The aim is to find, among 11 crystals that contain carbon, a crystal whose minimum direct gap is 2.3 eV to within 0.1 eV. Each candidate is calculated in turn with mBJ using VASP. The crystal structures were relaxed beforehand with PBEsol. The mean atomic mass, known beforehand for all candidates, is given in the table below.

| candidate | structure | mean atomic mass (u) |
|---|---|---|
| SiC | P3m1 | 20.05 |
| CO2 | C2 | 14.67 |
| SnCO4 | P2_1 | 32.45 |
| Si4SnC5 | Imm2 | 29.11 |
| Y3CF5 | P-62m | 41.52 |
| GeC | wurtzite | 42.32 |
| Si2GeC3 | I-4m2 | 27.47 |
| Na2Zn2SeC | P4mm | 44.62 |
| GeSiC2 | P-4m2 | 31.18 |
| SiC3 | R3m | 16.03 |
| CdCN2 | R-3m | 38.11 |

The choice of candidates is guided by earlier results for crystals that contain carbon, in which a higher mean atomic mass has mostly gone together with a smaller minimum direct gap.

The first candidate is SnCO4, and its minimum direct gap comes out at 3.6 eV. Being too high, this calls for a candidate with a mean atomic mass that is higher. Y3CF5, at 41.52 u, gives 2.3 eV. This is the one we were after, which ends the search after two runs.